Out of 15 crystals that contain aluminium, which one has a shear modulus of 13.5 GPa (within 3.0 GPa)? To find out, we calculated the shear modulus for the candidates one after the other, using SevenNet-l3i5 in SevenNet 0.13.0.

Here are the formation energies of all the candidates, as found in earlier calculations.

```
candidate             formation energy (eV/atom)
Al2In3As3P2 (Cm)                           −0.36
La2ScAlO6 (R-3)                            −3.40
Li2AlGaO4 (C2/m)                           −2.34
Al8CoNi3 (P4/mmm)                          −0.42
Y4AlInN6 (Pmmm)                            −1.18
AlIn4SbAs4 (Cm)                            −0.25
Ti4AlW2Sn (R-3m)                           −0.20
Nb3AlPtMo3 (R3)                            −0.31
Y3Sc2AlN6 (P2/m)                           −1.59
TiAlPtRu (P4mm)                            −0.93
CdAl2O4 (Imma)                             −2.25
GaAl3N4 (P-43m)                            −1.20
Lu3Al4InO12 (R3)                           −3.05
Al2Ga4As3P3 (P3m1)                         −0.43
Al4Co2NiCuRu4 (C2/m)                       −0.35
```

For crystals that contain aluminium, a higher formation energy usually goes along with a lower shear modulus, based on earlier results. This helped us choose the next candidate.

1. We started with Li2AlGaO4, which gives 77.0 GPa.
2. The value is above the target, so we picked Ti4AlW2Sn, which has a higher formation energy (−0.20 eV/atom). Its result is 11.8 GPa.

Since this is within the tolerance of the target, we can stop here.